Searching crystals of two elements for a target elastic constant C12

This record asks which of 13 crystals of two elements has an elastic constant C12 of 35 GPa, to within 7 GPa. The elastic constant C12 is calculated for one candidate at a time with AM05 in VASP 6.6.1. Earlier calculations give the following values of volume per atom for the candidates:

<table>
<tr><th>candidate</th><th>structure</th><th>volume per atom (Å³)</th></tr>
<tr><td>SnSe</td><td>rock salt</td><td>26.364</td></tr>
<tr><td>SiGe</td><td>zinc blende</td><td>21.514</td></tr>
<tr><td>Mg2Pb</td><td>antifluorite</td><td>27.086</td></tr>
<tr><td>PtSn2</td><td>fluorite</td><td>22.316</td></tr>
<tr><td>Mg2Si</td><td>antifluorite</td><td>21.111</td></tr>
<tr><td>WSe3</td><td>ReO3 type</td><td>29.215</td></tr>
<tr><td>GaIr3</td><td>Cu3Au type</td><td>14.022</td></tr>
<tr><td>WS3</td><td>ReO3 type</td><td>24.941</td></tr>
<tr><td>BaB6</td><td>Pm-3m</td><td>10.920</td></tr>
<tr><td>WO3</td><td>ReO3 type</td><td>13.811</td></tr>
<tr><td>Ni3Pt</td><td>Cu3Au type</td><td>11.596</td></tr>
<tr><td>HfC</td><td>rock salt</td><td>12.156</td></tr>
<tr><td>NbC</td><td>rock salt</td><td>10.946</td></tr>
</table>

Earlier work on crystals of two elements suggests that their volumes per atom and elastic constants C12 mostly move in opposite directions, a larger volume per atom going with a lower elastic constant C12. That guided the selection here.

Starting with SiGe, the calculated elastic constant C12 is 51 GPa. As the result exceeds the target, the next candidate has a larger volume per atom. PtSn2 (22.316 Å³) yields 83 GPa. PtSn2 did not follow the expected tendency and moved away from the target, so volume per atom is only a partial guide. Further candidates follow. To bring the value down, a candidate with a larger volume per atom is needed. Mg2Pb, whose volume per atom is 27.086 Å³, gives 25 GPa. Taking the last two results as points on a straight line places the target at a volume per atom near 26.264 Å³. With 26.364 Å³, SnSe is the nearest remaining candidate. It gives 10 GPa. The rule of thumb fails for SnSe: its result is further from the target than before. Volume per atom therefore cannot be the only factor, and the search continues. To bring the value up, a candidate with a smaller volume per atom is needed. WS3, whose volume per atom is 24.941 Å³, gives 37 GPa. As this is close enough to the target of 35 GPa, no further crystals were examined.